Which of 9 films with (111) faces that contain palladium has a surface energy of 1.714 J/m², to within 0.040 J/m²? The surface energy is calculated with PBEsol in VASP 6.6.1, one candidate at a time. We begin with the mean nearest-neighbour distance of each candidate, known from previous calculations and set out below.

| candidate | crystal structure | film | mean nearest-neighbour distance (Å) |
|---|---|---|---|
| GdPd3(111) | Cu3Au type | 7.1 Å | 2.83 |
| Pd(111) | fcc | 4.5 Å | 2.74 |
| FePd3(111) | Cu3Au type | 11.0 Å | 2.63 |
| TiPd3(111) | Cu3Au type | 4.5 Å | 2.52 |
| ScPd3(111) | Cu3Au type | 9.1 Å | 2.72 |
| PdSb2(111) | Pa-3 | 3.7 Å | 2.78 |
| AuPd3(111) | Cu3Au type | 6.8 Å | 2.76 |
| Mg3Pd(111) | Cu3Au type | 12.0 Å | 2.84 |
| Fe3Pd(111) | Cu3Au type | 6.4 Å | 2.55 |

We are guided by earlier results for films with (111) faces that contain palladium: within this group, a larger mean nearest-neighbour distance mostly goes with a lower surface energy.

Take AuPd3(111) first. Its calculated surface energy is 1.560 J/m².

To bring the value up, we move to ScPd3(111), whose mean nearest-neighbour distance of 2.72 Å is smaller. Its result is 1.771 J/m².

A straight line through the last two results puts the target at a mean nearest-neighbour distance of about 2.73 Å. Of the candidates left, Pd(111) (2.74 Å) comes nearest, and it gives 1.703 J/m².

This is the crystal we were looking for, so the search ends here.